The question for TiCu (P4/nmm) is at which biaxial strain in the (100) plane its density reaches 6.399 g/cm³, within 0.005 g/cm³. I am answering it with PET-OMat-S calculations in UPET. For this question I am limited to the settings -1, -0.5, 0, +0.5 and +1 %, and I cannot place runs between them.

I started at 0 %, which gives 6.450 g/cm³. The value so far was too high. Since stretching a crystal usually lowers its density, I moved to +0.5 %, on the side this points to, and obtained 6.423 g/cm³. A straight line through the last two runs reaches the target at about +0.94 %. The nearest available setting is +1 %, which gives 6.399 g/cm³. That is close enough to the target of 6.399 g/cm³, and the search ends here.